Identifying a crystal with a prescribed effective electron mass among crystals that contain carbon

Among 8 crystals that contain carbon, one with an effective electron mass of 0.37 mₑ within 0.01 mₑ is sought. Candidates are calculated one after the other with PBEsol using VASP. The band gap of each candidate is known from earlier calculations and is listed in the following table.

| candidate | structure | band gap (eV) |
|---|---|---|
| Si5CN8 | I-4 | 2.142 |
| Si3CO8 | Fmm2 | 5.422 |
| ZnSiCS | P3m1 | 1.281 |
| CaCS3 | R-3c | 1.317 |
| Al4C3 | R-3m | 1.239 |
| BaCdC2O6 | R-3m | 2.671 |
| Al5Ga5C6N2 | P3m1 | 0.626 |
| RbCdHCO3 | P-6m2 | 0.933 |

For crystals that contain carbon, previous results suggest that the band gap and the effective electron mass tend to rise together: those with a larger band gap mostly have a larger effective electron mass. This serves as a guide in the present search.

For Si3CO8, the first crystal considered, the effective electron mass comes out as 0.62 mₑ.

Since the result exceeds the target, the next candidate is chosen with a smaller band gap. This is BaCdC2O6, with a band gap of 2.671 eV, and its calculation yields 0.64 mₑ.

The value obtained for BaCdC2O6 moved in the wrong direction, indicating that the band gap is not all that governs the result. Since the result exceeds the target, the next candidate is chosen with a smaller band gap. This is Al5Ga5C6N2, with a band gap of 0.626 eV, and its calculation yields 0.37 mₑ.

As this value is within the tolerance of the target, the search is concluded, and this crystal is the one sought.